Finding a crystal with a target volume per atom among crystals of space group P-43m

Which of 11 crystals of space group P-43m has a volume per atom of 26.9 Å³, within 0.6 Å³? We calculate the volume per atom one candidate at a time with MACE-MPA-0 in MACE. The following table gives the known mean atomic mass for all candidates.

```
candidate    mean atomic mass (u)
NaLi7O4                      11.3
In4PN3                       66.5
Al4PN3                       22.6
Ge5Sn3                       89.9
Ga4PN3                       44.0
Si3Sn5                       84.7
Zr3TiPd4Sn4                 101.8
Ga3AlAs4                     67.0
ScIn3N4                      55.7
B4As3P                       37.4
Al3BSb4                      72.3
```

Among crystals of space group P-43m, a higher mean atomic mass has mostly gone with a larger volume per atom in earlier results, and the search uses this as a guide.

1. The first candidate is Al4PN3, and its volume per atom comes out as 12.6 Å³.
2. The value is short of the target, so we pick Si3Sn5, whose mean atomic mass is higher at 84.7 u. The calculation gives 29.1 Å³.
3. Linear estimate from the last two results: a mean atomic mass of about 76.4 u. The nearest remaining candidate, Al3BSb4 at 72.3 u, gives 27.0 Å³.

The result is close enough to 26.9 Å³, and this crystal completes the search.